To find a maximum zone-centre phonon frequency without LO shift of 354.7 cm⁻¹ within 10.0 cm⁻¹ among 8 crystals of space group P-3m1 that contain sulfur, we calculated the candidates one at a time with PBEsol in CP2K. From earlier calculations, the candidates have the following values of volume per atom:

| candidate | volume per atom (Å³) |
|---|---|
| Hf2SN2 | 13.79 |
| CdPb2S3 | 24.43 |
| Al2GaInS6 | 19.81 |
| Hf2As2S | 22.06 |
| Bi2SbS3 | 24.41 |
| AlAuS2 | 17.15 |
| Hf2P2S | 18.41 |
| ScGa2InS6 | 20.79 |

Among crystals of space group P-3m1 that contain sulfur, a larger volume per atom has mostly gone with a lower maximum zone-centre phonon frequency without LO shift in earlier results, and the search uses that as a guide.

1. A first calculation for Bi2SbS3 gives a maximum zone-centre phonon frequency without LO shift of 217.5 cm⁻¹.
2. Too low. We move to a smaller volume per atom and try ScGa2InS6 (20.79 Å³), which gives 355.2 cm⁻¹.

This crystal is the one we were after, and the search ends.